To identify which of 12 crystals of space group P4/mmm has a band gap of 2.93 eV, within 0.09 eV, candidates are calculated singly with HSE06 in VASP 6.6.1. The formation energy of each candidate is known from earlier calculations and is listed below.

| candidate | formation energy (eV/atom) |
|---|---|
| LuMgNO | −2.250 |
| SrMgO2 | −2.425 |
| Ca2HfTiO6 | −3.314 |
| MgScNO | −2.413 |
| KNaNb2O6 | −2.629 |
| NbCo2Ru | 0.132 |
| SrCdO2 | −1.884 |
| YMgNO | −2.213 |
| Ba2ZrGeO6 | −2.844 |
| Sr2LiAuO4 | −1.917 |
| SrCaO2 | −2.866 |
| SrSc2HfO6 | −2.979 |

In earlier results for crystals of space group P4/mmm, the band gap is mostly smaller when the formation energy is higher. This relation is used to select the next candidate.

1. The calculation for Ca2HfTiO6, chosen first, gives a band gap of 3.25 eV.
2. The value lies above the target, so SrSc2HfO6, whose formation energy is higher at −2.979 eV/atom, is calculated next. It gives 2.88 eV.

This crystal therefore meets the criterion, and the search stops after two runs.